The question is at which biaxial strain in the (0001) plane the band gap of Al2O3 (R-3c) comes to 5.83 eV, within 0.04 eV. It was answered by calculations with PBE using the unnamed code. Calculations can be performed only at the following settings: -1.5, -0.75, 0, +0.75 and +1.5 %.

At +0.75 %, the first calculation yielded 5.63 eV. As the value was too low and the direction of change was not yet known, a second run was made at -0.75 %. It gave 6.00 eV. A straight line through the last two runs reaches the target at about -0.06 %. The nearest available setting, 0 %, gave 5.85 eV. The value agrees with the target of 5.83 eV within the tolerance, and the search was therefore stopped after three runs.